This section asks which share of As replaced by Sb gives Al5As4P (Imm2) a longitudinal speed of sound of 5.256 km/s, within 0.060 km/s. Each run is a PBEsol calculation in VASP 6.6.1. The choice is restricted to the settings 0, 25, 50, 75 and 100 %, since runs are possible at these values only.

We start at 0 %, which gives 6.121 km/s. Next came 25 %, which gave 5.777 km/s. It was chosen because the first run, made at the outermost setting, had produced a value that was too high, leaving only the settings on one side. Going the right way, but not yet far enough, we take the next run at 50 % and obtain 5.488 km/s. A linear estimate from the last two results puts the target near 70 %. We therefore run at 75 %, the closest available setting, and obtain 5.238 km/s. With the result inside the tolerance around the target of 5.256 km/s, the search is complete.

For reference, every run described above is collected in the following table, in the order it was carried out.

<table>
<tr><th>share replaced (%)</th><th>longitudinal speed of sound (km/s)</th></tr>
<tr><td>0</td><td>6.121</td></tr>
<tr><td>25</td><td>5.777</td></tr>
<tr><td>50</td><td>5.488</td></tr>
<tr><td>75</td><td>5.238</td></tr>
</table>